From a set of 13 crystals of two elements, a crystal with a bulk modulus of 134.74 GPa (tolerance 7.00 GPa) is sought. The calculations are carried out with PBE in the unnamed code, for one candidate at a time. Previous calculations give the following values of the volume per atom for the candidates.

| candidate | structure | volume per atom (Å³) |
|---|---|---|
| OsAs2 | Pnnm | 17.4 |
| Zn2Al5 | C2/m | 16.2 |
| Cr3Si | Pm-3n | 11.5 |
| TaN | wurtzite | 13.1 |
| Ta2Mo3 | Fmmm | 16.7 |
| AlRh | R-3m | 14.3 |
| LaC2 | I4/mmm | 17.1 |
| Pt2Ge | I4/mmm | 17.1 |
| Ge3N4 | Fd-3m | 10.3 |
| ZrZn2 | cubic Laves | 16.9 |
| NiSi | P2_13 | 11.5 |
| Ga2S3 | R-3c | 18.7 |
| Ge2C | Fd-3m | 15.1 |

The search is guided by earlier results for crystals of two elements: in these, a larger volume per atom is mostly accompanied by a lower bulk modulus.

For the first candidate, TaN, the calculation yields 247.31 GPa. With the value too high, OsAs2 is chosen next for its larger volume per atom of 17.4 Å³. The calculation returns 165.20 GPa. Too high, so Ga2S3 is tried next, with a larger volume per atom of 18.7 Å³. Its result is 83.32 GPa. After three runs, the search is closed without a result. The rule used to select candidates, taken together with the values already computed, places the required volume per atom between 17.4 Å³ and 18.7 Å³. No untried candidate lies in this range. Of the crystals examined, OsAs2 came nearest, with 165.20 GPa.